Which of the crystals of three elements has the wanted Young's modulus?

This search looks among 14 crystals of three elements for a Young's modulus of 155 GPa within 9 GPa. Candidates are taken one by one, and each is calculated with SevenNet-l3i5 in SevenNet 0.13.0.

The mean nearest-neighbour distance of each candidate is known from earlier calculations and is listed in the table below.

| candidate | mean nearest-neighbour distance (Å) |
|---|---|
| TiIrO4 (Cmmm) | 1.9833 |
| MgCdO2 (P4/mmm) | 2.2888 |
| Sr4CaO5 (I4/m) | 2.5184 |
| Al2GaF9 (P4/mmm) | 1.8335 |
| ScIn3O6 (R3) | 2.1280 |
| Al5GaN6 (P31m) | 1.9062 |
| CdPbSe2 (R-3m) | 2.9453 |
| Ga4InAs5 (I-4m2) | 2.5171 |
| NiAg2Sn (Pmn2_1) | 2.7941 |
| InSbF6 (R-3) | 2.0564 |
| Y4PSe3 (Pm-3m) | 2.8762 |
| Si7PbC8 (P3m1) | 1.9181 |
| Al3CoCu (P3m1) | 2.4229 |
| NbSF2 (P4/mmm) | 2.1507 |

Earlier results for crystals of three elements show that those with a larger mean nearest-neighbour distance mostly have a lower Young's modulus, and we use this to guide the choice.

Starting with TiIrO4, we obtain 209 GPa. The result lies above the target, so we pick MgCdO2, whose mean nearest-neighbour distance of 2.2888 Å is larger. Its result is 158 GPa. That is within the tolerance, so the search ends with this crystal.